### Determination of the share of Ga replaced by Sc at which GaCuO2 (R-3m) attains a specified bulk modulus

The aim is a bulk modulus of 157.5 GPa (tolerance 0.9 GPa) for GaCuO2 (R-3m), to be reached by adjusting the share of Ga replaced by Sc. All runs are carried out with VASP at the PBEsol level. The available settings are restricted to 0, 33.3, 66.7 and 100 %.

The search is begun at 100 %, where 148.5 GPa is found. At the outermost setting used in the first run, the value came out too low, which leaves only the settings on one side. Of these, 33.3 % is taken next and gives 157.9 GPa. With this result inside the tolerance, the search is complete after two runs.